Calculations with PBEsol in VASP are run on 14 crystals that contain magnesium, one after the other, until one has an effective hole mass of 0.681 mₑ within 0.100 mₑ. The minimum direct gap of each candidate is known from earlier calculations:

\begin{tabular}{lrr}
\hline
candidate & structure & minimum direct gap (eV) \\
\hline
MgRh2O4 & spinel & 1.0 \\
MgZn5O6 & P3m1 & 0.9 \\
BaYbMg4Bi4 & C2/m & 0.3 \\
MgCd3Se2S2 & R3m & 0.8 \\
Mg4SnSe3S2 & R-3m & 1.6 \\
MgZn3S4 & I-42m & 2.3 \\
Mg2Zn2OF6 & Pmmn & 3.7 \\
Mg3Al2S6 & R3 & 2.9 \\
MgZn2Cd2Te5 & Imm2 & 1.1 \\
RbYMg4As4 & P2/m & 0.8 \\
Mg2Cd5S7 & R3m & 1.3 \\
Mg3HgSe4 & P-43m & 1.3 \\
Mg3ZnSi4N8 & P1 & 4.2 \\
MgZnCd2O4 & Pm & 0.5 \\
\hline
\end{tabular}

Among crystals that contain magnesium, earlier results link a larger minimum direct gap to a larger effective hole mass in most cases. We use this to choose. The first candidate is RbYMg4As4. Its effective hole mass comes out at 0.220 mₑ. Too low. Next is Mg2Cd5S7, whose minimum direct gap is larger at 1.3 eV. The result is 0.451 mₑ. Linear estimate: a minimum direct gap of about 1.8 eV. Nearest candidate left: Mg4SnSe3S2, with 1.6 eV. Result: 0.736 mₑ. This meets the target of 0.681 mₑ. The search ends here.